# Ca2ClF3 (R3m): setting the volume per atom by way of the pressure

Here the task is to find which pressure gives Ca2ClF3 (R3m) a volume per atom of 15.711 Å³, within 0.070 Å³, and PET-MAD-S 1.6 calculations in UPET do the work. We're limited here, because the only settings available for a run are 0, 2, 4 and 6 GPa.

We start at 0 GPa, which gives 16.774 Å³. The value so far is too high, and since pressure lowers the volume per atom, the next setting to try is 4 GPa, which gives 15.746 Å³. That result is within the tolerance, and the search ends.